# Finding a suitable ionisation energy among films that contain oxygen

The question addressed here is which of 12 films that contain oxygen reaches an ionisation energy of 5.031 eV, allowing a deviation of 0.100 eV. Candidates were calculated singly with r2SCAN in the unnamed plane-wave code.

For each candidate, the band gap has already been calculated. These values are collected below.

```
candidate          crystal structure    film  band gap (eV)
Mg3Zn2CdO6(10-10)               P31m   5.0 Å           2.55
Li3Al2GaO6(010)                 C2/m   8.5 Å           4.11
ScZnGaO4(11-20)                  R3m   4.9 Å           3.04
LiNbO3(11-20)                    R3c   5.2 Å           3.81
Mg2ZnCdO4(11-20)                P3m1   8.3 Å           2.05
ZrTiO4(100)                   Pmn2_1   3.9 Å           4.70
HfO2(001)                     rutile   9.6 Å           4.54
BaO(001)                   rock salt   8.2 Å           2.42
Th2CeO6(001)                    Immm  11.7 Å           1.98
CdO(001)                   rock salt   4.7 Å           0.44
PbO2(010)                       Pbcn   8.9 Å           0.58
CaSnO3(11-20)                    R-3  11.0 Å           2.90
```

Among films that contain oxygen, a larger band gap has in earlier results mostly gone together with a higher ionisation energy, and the search makes use of this. The search begins with HfO2(001), which gives 6.270 eV. As the result exceeds the target, the search moves to a smaller band gap. The next candidate, ScZnGaO4(11-20) (3.04 eV), yields 5.975 eV. The next candidate is Mg2ZnCdO4(11-20), selected for its smaller band gap of 2.05 eV, since the previous value was too high. Its result is 5.768 eV. The value lies above the target. PbO2(010), whose band gap is smaller at 0.58 eV, is therefore calculated next and gives 7.609 eV. With PbO2(010), the result departed from the target despite the rule of thumb. Other factors besides the band gap evidently play a part, and the search goes on. To lower the result, a candidate with a smaller band gap is needed. CdO(001), at 0.44 eV, gives 5.007 eV. Since the value is within the tolerance, this crystal is identified as the one sought, and no further candidates need to be examined.